### Adjusting pressure in Hf3GeO8 (Pmm2) until the minimum direct gap matches the target

Using PBEsol in VASP, I vary the pressure until the minimum direct gap of Hf3GeO8 (Pmm2) is 2.40 eV to within 0.02 eV. Runs are possible at 0, 3, 6 and 12 GPa and at no other setting.

The first run, at 0 GPa, gives 2.08 eV. My starting point was already at the end of the range, and the result there was too low. That leaves only one direction to go, so the next run was 6 GPa, which gave 2.25 eV. A straight line through the last two runs reaches the target at about 11.3 GPa. The nearest setting available is 12 GPa, which gives 2.40 eV. Close enough to 2.40 eV. Search done.

All runs from this entry, in the order I carried them out, are in the table below.

```
pressure (GPa)  minimum direct gap (eV)
0                                  2.08
6                                  2.25
12                                 2.40
```